Here the mean nearest-neighbour distance of TaNbN2 (P-6m2) should come out at 2.187 Å, within 0.002 Å. The unknown is the shear strain between [1-100] and [0001]. We search for it with vdW-DF-cx runs in SIESTA. The available settings are 0, +1.8, +3.6 and +5.4 %. No others can be run.

To begin, we take +3.6 %. This yields 2.169 Å.

This falls short of the target. One result alone does not show the direction, so the next run is at +1.8 %. It returns 2.186 Å.

The target is met, so the search finishes.